### Exercise: setting the volume per atom of YAuO2 (P6_3/mmc) by changing the biaxial strain in the (0001) plane

We want to know at which biaxial strain in the (0001) plane the volume per atom of YAuO2 (P6_3/mmc) comes to 16.568 Å³, allowing 0.020 Å³ either way. CHGNet 0.3.0+D3(BJ) calculations in the chgnet package will tell us. The available runs cover -0.5, 0, +0.5 and +1 %, and no other settings.

At 0 %, the first calculation gives 16.437 Å³. At this point the result is too low, and stretching a crystal usually gives it more volume. The search therefore continues with +0.5 %, which yields 16.559 Å³. This lies within the tolerance of the target, so no further runs are needed.